Problem: at which biaxial strain in the (010) plane does the density of Ta2W3N5 (Cm) reach 15.573 g/cm³, to within 0.040 g/cm³? This is answered by calculations with MACE-MPA-0 in MACE. Only -1.5, 0, +1.5 and +3 % may be used as settings for the runs.

The first run, at 0 %, gives 15.871 g/cm³. So far the result is too high, and stretching a crystal usually lowers its density. This points to +3 %, where we obtain 15.295 g/cm³. A straight line through the two latest results meets the target near +1.6 %, so the next run is at +1.5 %: 15.596 g/cm³. The result agrees with the target of 15.573 g/cm³ within the tolerance, so no further runs are needed.